# Matching a required lattice parameter a of Al3Ni2 (R-3m) through the share of Ni replaced by Pd

This search looked for the share of Ni replaced by Pd that gave Al3Ni2 (R-3m) a lattice parameter a of 2.760 Å, within 0.002 Å. The lattice parameter a was calculated with r2SCAN, using VASP 6.6.1. For this question, the available settings were 0, 7.14, 12.5 and 25 %, and each run used one of these values.

The first setting tried was 7.14 %, and the result was 2.755 Å. The value was below the target. Since one run could not show the direction, a second run was made at 12.5 %, which gave 2.760 Å. This met the target of 2.760 Å within the tolerance, so the search was complete.